What biaxial strain in the (001) plane gives Hf2Ge (I4/mcm) the mean nearest-neighbour distance we are after

The aim was a mean nearest-neighbour distance of 2.7808 Å for Hf2Ge (I4/mcm), within 0.0009 Å, by adjusting the biaxial strain in the (001) plane. All runs were SevenNet-l3i5 calculations in SevenNet. We can run at -0.75, 0, +0.75 and +1.5 %, but not at anything in between or beyond those.

To begin with I did a run at +1.5 % and got 2.7834 Å.

Because stretching a crystal usually moves its atoms apart, a value that is too high tells you which side of the range to search. I therefore went to +0.75 % and got 2.7788 Å. None of the available settings gets within the tolerance. The target of 2.7808 Å sits between the results for +0.75 % and +1.5 %, adjacent settings, and the better of them is +0.75 % with 2.7788 Å. A linear interpolation suggests the target would be reached at about +1.08 %.